PBE calculations in the unnamed code locate the biaxial strain in the (001) plane that gives TiAs (rock salt) a mean nearest-neighbour distance of 2.5594 Å, within 0.0060 Å. The available runs cover -4.5, -3, -1.5 and 0 % and no settings in between.

The search begins at 0 %, which gives 2.5947 Å. The current result is too high, and stretching a crystal usually moves its atoms apart. The search therefore tries −1.5 % next and obtains 2.5558 Å. That result meets the tolerance, and the search ends after two runs. Exactly 2.5594 Å falls at approximately −1.36 % when we interpolate between runs.